The target is a mean nearest-neighbour distance of 1.9387 Å, with a tolerance of 0.0300 Å. There are 11 crystals of space group R3 to choose from. Each mean nearest-neighbour distance comes from a PBE calculation in Quantum ESPRESSO. Each candidate has a known mean atomic mass. These values are listed here.

| candidate | mean atomic mass (u) |
|---|---|
| NbAgWO6 | 53.4 |
| TaV2MoSe6 | 85.3 |
| Ni3PtSi4 | 60.4 |
| ScFeBi2O6 | 61.5 |
| Li2MoSnO6 | 32.5 |
| Sc2GaInSe6 | 74.8 |
| In6SbAs4P | 95.1 |
| ZnCdSiGeO6 | 37.4 |
| V3InO6 | 36.4 |
| KNaBi2O6 | 57.6 |
| LuSc3O6 | 40.6 |

Earlier results for crystals of space group R3 show a trend. Those with a higher mean atomic mass mostly have a larger mean nearest-neighbour distance. This trend guides the choice of candidates. The first crystal tried is LuSc3O6, with a mean nearest-neighbour distance of 2.0798 Å. The result is above the target. The next candidate should have a lower mean atomic mass. That is Li2MoSnO6, at 32.5 u, which gives 1.9474 Å. This crystal reaches 1.9387 Å within the tolerance. The search stops here.